## Identifying a candidate with the required formation energy among crystals of space group Cm that contain phosphorus

Which of 14 crystals of space group Cm that contain phosphorus has a formation energy of -0.409 eV/atom, within 0.030 eV/atom? To answer this, candidates are calculated one after another using LDA in SIESTA 5.4.2.

Earlier calculations give the following values of mean nearest-neighbour distance for the candidates.

| candidate | mean nearest-neighbour distance (Å) |
|---|---|
| Ga2InP3 | 2.38 |
| AlIn5As2P4 | 2.47 |
| GaIn4Sb3P2 | 2.57 |
| AlGa5As2P4 | 2.36 |
| Ta2PdP3F3 | 2.20 |
| Ga4In2AsP5 | 2.38 |
| Ga6Sb2As3P | 2.56 |
| Al2B2PN3 | 1.61 |
| AlGa3P4 | 2.35 |
| AlGaIn4As3P3 | 2.47 |
| Al2In4Sb3P3 | 2.55 |
| Al2Ga2InP5 | 2.37 |
| Al2Ga2PN3 | 1.97 |
| Ga2In4As3P3 | 2.47 |

For crystals of space group Cm that contain phosphorus, previous results indicate that the formation energy is mostly higher where the mean nearest-neighbour distance is larger, and the search makes use of this. Starting with Al2B2PN3 gives a formation energy of -0.874 eV/atom. The result lies below the target. The next choice, Al2Ga2PN3, has a larger mean nearest-neighbour distance of 1.97 Å and gives -0.954 eV/atom. With Al2Ga2PN3 the value drifted away from the target instead of approaching it. This indicates that the mean nearest-neighbour distance is not the whole story, and the search continues. Since the result is below the target, AlGa5As2P4 is chosen next for its larger mean nearest-neighbour distance of 2.36 Å. Its result is -0.405 eV/atom. This crystal is therefore the one being looked for.